To find a crystal with a defect formation energy of 6.74 eV within 0.09 eV among 11 oxygen vacancies, candidates are calculated one after another with LDA in Quantum ESPRESSO 7.5.

The table below lists the maximum shift of a host atom of every candidate, taken from earlier calculations.

```
candidate  crystal structure                                               defect  max. shift of a host atom (Å)
TiIrRu2O8               Cmm2            O vacancy (site 3 of 4), cell of 23 atoms                          0.198
InGaZnO4                 R3m  O vacancy (next to 1 Ga and 3 In), cell of 27 atoms                          0.089
Zr2SiGeO8                I-4           O vacancy (next to 1 Si), cell of 23 atoms                          0.191
Zn3CdO4                 P3m1            O vacancy (site 3 of 4), cell of 31 atoms                          0.298
Hf3TiO8                I-42m            O vacancy (4-fold site), cell of 23 atoms                          0.221
Mg3Zn5O8                Amm2            O vacancy (site 5 of 5), cell of 31 atoms                          0.264
GeO2                P4_2/mnm                          O vacancy, cell of 23 atoms                          0.107
Si3GeO8                   C2            O vacancy (site 2 of 4), cell of 23 atoms                          0.440
ZrHf3O8                P-4m2            O vacancy (site 2 of 4), cell of 47 atoms                          0.085
ScNbPb2O6               Amm2           O vacancy (next to 1 Nb), cell of 29 atoms                          0.747
Zr3HfO8                 Pmm2            O vacancy (site 6 of 6), cell of 23 atoms                          0.102
```

Earlier results for oxygen vacancies show that those with a larger maximum shift of a host atom mostly have a lower defect formation energy, and this guides the choice of candidates.

The first candidate is the O vacancy in ScNbPb2O6, with a defect formation energy of 5.66 eV. With the result below the target, the search moves to a smaller maximum shift of a host atom and takes the O vacancy in Si3GeO8 (0.440 Å), which gives 4.42 eV. The O vacancy in Si3GeO8 does not follow the rule of thumb, since its result lies further from the target. Factors besides the maximum shift of a host atom play a part, and the search continues. With the result below the target, the search moves to a smaller maximum shift of a host atom and takes the O vacancy in GeO2 (0.107 Å), which gives 5.22 eV. The value is too low, which points to a smaller maximum shift of a host atom. The next candidate, the O vacancy in ZrHf3O8 at 0.085 Å, gives 6.80 eV. This is the crystal that matches 6.74 eV, found after four runs.